## Biaxial strain in the (001) plane required for a target volume per atom in Si3GeO8 (Cmmm)

Calculations with PBEsol in SIESTA 5.4.2 were used to find the biaxial strain in the (001) plane at which the volume per atom of Si3GeO8 (Cmmm) came to 8.26 Å³, to within 0.01 Å³. Runs were available for -0.5, 0, +0.5 and +1 %, and only for these.

Starting at 0 %, the calculation returned 8.32 Å³.

The result up to this point was too high, and stretching a crystal usually gives it more volume. The search accordingly moved to -0.5 %, where the value was 8.26 Å³.

This lay close enough to 8.26 Å³, and the search was ended after two runs.